Search over biaxial strain in the (100) plane for a target mean nearest-neighbour distance in Al3InP4 (Amm2)

The aim is to determine the biaxial strain in the (100) plane for which Al3InP4 (Amm2) attains a mean nearest-neighbour distance of 2.3742 Å, within a tolerance of 0.0020 Å. The calculations are carried out in GPAW 26.7.0 with PBEsol. Calculations are available only at the following settings: -2, -1, 0, +1 and +2 %.

The search begins at +1 %, where the result is 2.3970 Å. So far the result is too high. It is known that stretching a crystal usually moves its atoms apart. The search therefore moves to -1 %, which yields 2.3730 Å. The result is within the tolerance, so no further run is needed. In total, two runs were made. If the runs are interpolated, a value of precisely 2.3742 Å corresponds to a setting of approximately -0.90 %.